This entry searches for the biaxial strain in the (100) plane at which the volume per atom of Zr3HfO8 (P-4m2) is 11.81 Å³, allowing 0.02 Å³. PBE calculations in Quantum ESPRESSO 7.5 supply the values. Runs are possible only at the following settings: 0, +0.75, +1.5 and +2.25 %.

I start at 0 %, which gives 11.49 Å³. The value so far is too low. Since stretching a crystal usually gives it more volume, the next run moves to +1.5 %, which gives 11.70 Å³. The straight line through the two latest points crosses the target at roughly +2.29 %. At +2.25 %, the nearest setting, the value is 11.81 Å³. That is close enough to the target of 11.81 Å³, and the search stops after three runs.